### Finding the biaxial strain in the (0001) plane at which SrAlSiH (P3m1) reached the volume per atom we wanted

We used CP2K with PBE to work out which biaxial strain in the (0001) plane gave SrAlSiH (P3m1) a volume per atom of 19.20 Å³, allowing 0.03 Å³ either way. Only the settings -2.25, -1.5, -0.75 and 0 % are admissible for the calculations.

The first run, at -2.25 %, gave 18.64 Å³.

At this point the value was too low. We knew that stretching a crystal usually gives it more volume, so we moved to -0.75 %, which gave 19.02 Å³.

A straight line through the last two runs reached the target at about -0.04 %. The nearest setting available was 0 %, and it gave 19.21 Å³.

This result was close enough to the target of 19.20 Å³, and the search ended after three runs.